Locating a prescribed volume per atom within crystals of space group Pm-3m

We seek, among 13 crystals of space group Pm-3m, a crystal whose volume per atom is 11.60 Å³, to within 0.70 Å³. Candidates are calculated one after another with PBEsol in GPAW.

The candidates and their known mean atomic masses appear in the table.

| candidate | mean atomic mass (u) |
|---|---|
| Ge3SnTe4 | 105.88 |
| Ge4Se3S | 69.94 |
| Hf3VC4 | 79.31 |
| SnPb3Te4 | 156.34 |
| Ca3SiO | 32.86 |
| Y3ScS4 | 54.99 |
| Sc3PbB | 70.58 |
| Mn15Co | 55.19 |
| CsRb3H4 | 49.17 |
| Fe3GeC | 50.44 |
| Na3SbTe4 | 87.64 |
| Sb | 121.76 |
| CaZn3F8 | 32.35 |

Earlier work on crystals of space group Pm-3m shows a common tendency. Those with the higher mean atomic mass mostly also have the larger volume per atom. The next candidate is chosen with this in mind.

The first candidate is Sb. Its volume per atom comes out as 28.69 Å³.

This is too high, so a crystal with a lower mean atomic mass comes next. It is CsRb3H4, with a mean atomic mass of 49.17 u, and it gives 27.18 Å³.

Too high a result points to a crystal with a lower mean atomic mass. The choice is CaZn3F8, with 32.35 u. It yields 11.06 Å³.

This value is close enough to the target of 11.60 Å³. The search among the crystals ends here.